# Finding a target band gap among crystals that contain chlorine

The question is which of these 15 crystals that contain chlorine has a band gap of 4.359 eV, within 0.200 eV. The band gap is calculated with LDA in FLEUR, one candidate at a time. The crystal structures were relaxed with PBEsol beforehand, and these calculations use those geometries. Here is the mean atomic mass for all candidates, which was known beforehand.

\begin{tabular}{lr}
\hline
candidate & mean atomic mass (u) \\
\hline
Rb2TeCl6 (Fm-3m) & 57 \\
BaSrAsCl (P4/mmm) & 84 \\
Na2CdCl4 (Pbam) & 43 \\
BaSrBiCl (P4/mmm) & 117 \\
K3BaSe2Cl (P4/mmm) & 64 \\
K4Cl3F (Pm-3m) & 35 \\
BaSrSbCl (P4/mmm) & 96 \\
Cu2BrCl (Pmc2\_1) & 61 \\
Sr2SbCl (P3m1) & 83 \\
LiCl (rock salt) & 21 \\
BaSrPCl (P4/mmm) & 73 \\
BaHgCl2F2 (R-3m) & 74 \\
CsCl (rock salt) & 84 \\
LaBi2ClO4 (P4/mmm) & 82 \\
Na2BrCl (P4/mmm) & 40 \\
\hline
\end{tabular}

The choice follows a trend seen in earlier results for crystals that contain chlorine: those with a higher mean atomic mass mostly have a smaller band gap. I started with BaSrPCl and got a band gap of 0.000 eV. The result is below the target, so I moved to a crystal with a lower mean atomic mass, namely LiCl at 21 u. It gives 6.218 eV. From the last two results, the linear estimate is a mean atomic mass of about 37 u. Among those left, K4Cl3F is nearest with 35 u. It gives 4.731 eV. A straight line through the last two results puts the target at a mean atomic mass of about 39 u. Of the remaining candidates, Na2BrCl comes closest with 40 u, and it gives 4.253 eV. The search ends with Na2BrCl, whose value of 4.253 eV is within tolerance. It took four runs.